Which of 12 films that contain sulfur has an electron affinity of 2.589 eV, within 0.060 eV? Candidates are calculated one at a time with PBE in VASP 6.6.1.

Previous calculations give these mean nearest-neighbour distances for the candidates.

```
candidate          crystal structure                     film  mean nearest-neighbour distance (Å)
MgZn3Te2S2(11-20)               P3m1                    6.3 Å                                2.439
Pb4SeS3(10-10)                  R-3m                    4.9 Å                                2.778
SrCaTeS(11-20)                   R3m                   11.0 Å                                2.920
LaLuS3(100)                   P2_1/m                    6.9 Å                                2.640
Ge4SnTe4S(11-20)                 R3m                    8.4 Å                                2.723
ZrSO(100)                     P4/nmm                    5.4 Å                                2.286
Zn2CdS3(100)                  Cmc2_1                   11.9 Å                                2.349
Zn5Se2S3(11-20)                  R3m                    3.9 Å                                2.295
CdSO4(100)                    Pmn2_1                   13.2 Å                                1.619
MgS(001)                           –  10 Å, Mg at the surface                                2.564
Be2Cd2TeS3(11-20)               P3m1                    5.9 Å                                2.271
SnPbTeS(100)                    Pmmn                    4.4 Å                                2.746
```

Within films that contain sulfur, earlier results mostly pair a larger mean nearest-neighbour distance with a smaller electron affinity. The selection follows this.

First candidate: SnPbTeS(100), with an electron affinity of 3.454 eV.

Too high. Next is SrCaTeS(11-20), which has a larger mean nearest-neighbour distance (2.920 Å), giving 2.558 eV.

This is the crystal we were looking for, so the search stops here.